The aim is the biaxial strain in the (0001) plane at which the maximum zone-centre phonon frequency without LO shift of MgZnO2 (R-3m) comes to 508.2 cm⁻¹, within 1.0 cm⁻¹. The runs use MACE-MPA-0 in MACE 0.3.16. Only the settings 0, +0.8, +1.6 and +2.4 % can be computed.

The search starts at 0 %, which gives 512.3 cm⁻¹. An extreme setting was tried first and returned a value above the target. The search continues on the one side left, with +1.6 %, which gives 498.4 cm⁻¹.

A straight line through the last two runs reaches the target at about +0.47 %. The nearest available setting, +0.8 %, gives 505.2 cm⁻¹. No setting meets the tolerance. The results for 0 % and +0.8 % bracket the target of 508.2 cm⁻¹, but neither lies within tolerance. The closest is +0.8 %, at 505.2 cm⁻¹. A straight line between the two results reaches 508.2 cm⁻¹ at about +0.46 %.